For ZrMo2O8 (C2/m), the volume per atom depends on strain along [001] under uniaxial stress. Which value gives 15.356 Å³, within 0.030 Å³? rev-vdW-DF2 calculations in VASP decide. The choice of settings is fixed. Calculations can be done at -1.6, -0.8, 0, +0.8 and +1.6 %, and at no other values.

The search begins at 0 %, with a result of 15.056 Å³.

Here the result is too low. It is known that stretching a crystal usually gives it more volume. Following this, we try +1.6 %. It yields 15.350 Å³.

At +1.6 %, the result of 15.350 Å³ meets the target. In total, two runs were made.